The question is which of 13 crystals of three elements has a band gap of 1.71 eV, within 0.07 eV. The band gap is calculated for one candidate at a time with PBE+D3 in CP2K 2026.2. Values of the mean nearest-neighbour distance are available for every candidate from prior calculations. They are given in the table.

| candidate | mean nearest-neighbour distance (Å) |
|---|---|
| GaIn3O6 (R3) | 2.072 |
| ZnCd3Te4 (P-43m) | 2.737 |
| CdHgO2 (P3m1) | 2.244 |
| BiSbTe3 (P2/m) | 3.090 |
| AgNO3 (R-3c) | 1.513 |
| Ca2CdGe (Fmmm) | 3.162 |
| Li5PH2 (P4/mmm) | 2.043 |
| ZnAlC (half-Heusler) | 2.280 |
| Ga4InP5 (I-4m2) | 2.400 |
| Ga4InSb5 (I-4m2) | 2.707 |
| LiInO (P4/mmm) | 2.163 |
| SiSnC2 (P6_3mc) | 1.957 |
| LiBrO3 (R3m) | 1.772 |

Earlier results for crystals of three elements show that those with a larger mean nearest-neighbour distance mostly have a smaller band gap. This guides the choice of the next candidate.

The first calculation, for CdHgO2, yields a band gap of 0.00 eV.

Being below the target, the result points to a crystal with a smaller mean nearest-neighbour distance. For AgNO3, with 1.513 Å, the calculation gives 1.68 eV.

The crystal sought has thereby been found, after two runs in total.